### Strain normal to the plane of HfSe2 (R-3m) as a function of biaxial strain in the (0001) plane

For HfSe2 (R-3m), the strain normal to the plane depends on the biaxial strain in the (0001) plane. This search finds the biaxial strain in the (0001) plane that gives a strain normal to the plane of −1.6 %, within 0.2 %. The calculations are done with r2SCAN+D3(BJ) in VASP 6.6.1. Runs are possible only at the following settings: -3, -1.5, +1.5 and +3 %.

Run one uses −3 %. It yields 1.4 %.

The current value is too high. It is known that a crystal that is stretched in a plane usually gets thinner across it. The search therefore moves to −1.5 %, which gives 0.7 %.

The linear estimate through the two latest points is +3.4 %. Rounded to an available setting, this is +3 %. The calculation there gives −1.6 %.

The result is close enough to the target. The search finishes after three runs.